**Share of S replaced by Se as a control on the volume per atom of MgZn2CdS4 (P3m1)**

This section traces a search for the share of S replaced by Se at which the volume per atom of MgZn2CdS4 (P3m1) equals 21.43 Å³, within 0.20 Å³, based on PBEsol calculations performed in VASP 6.6.1. It should be kept in mind that the calculations were restricted to 0, 33.3, 66.7, 91.7 and 100 %.

We begin at 33.3 %, where the calculation yields 22.45 Å³. Being above the target, this result calls for a second run to fix the direction. At 66.7 %, the value is 23.57 Å³. Fitting a straight line to the last two results gives an estimate of about 2.9 %. The nearest available choice is 0 %, where the calculation returns 21.39 Å³. That result is close enough to the target, so no further runs are needed. In total the search took three runs.